The question for this part of the work was at what share of V replaced by Mo the density of states near the Fermi level of V3Sn (Pm-3n) comes to 1.246 states/eV per atom, within 0.020 states/eV per atom. We answered it with AM05 calculations in SIESTA 5.4.2. We took the crystal structures as relaxed earlier with r2SCAN. Our runs are restricted to 0, 4.17, 8.33 and 16.67 %, which means any answer must come from among these points.

The first run, at 0 %, gave 1.392 states/eV per atom. After the first run, made at an extreme of the range, came out too high, the direction of the search was fixed, and the following run at 4.17 % produced 1.328 states/eV per atom. A linear estimate from the latest two points places the target at roughly 9.5 %, and the run at the nearest setting, 8.33 %, returned 1.277 states/eV per atom. That step was in the right direction but fell short, and going on to 16.67 % gave 1.196 states/eV per atom. With the neighbouring settings 8.33 % and 16.67 % bracketing the target of 1.246 states/eV per atom but neither result within the tolerance, the search concluded without success. Of the two, 8.33 % came nearest, at 1.277 states/eV per atom. Linear interpolation between them gives an estimate of about 11.5 %.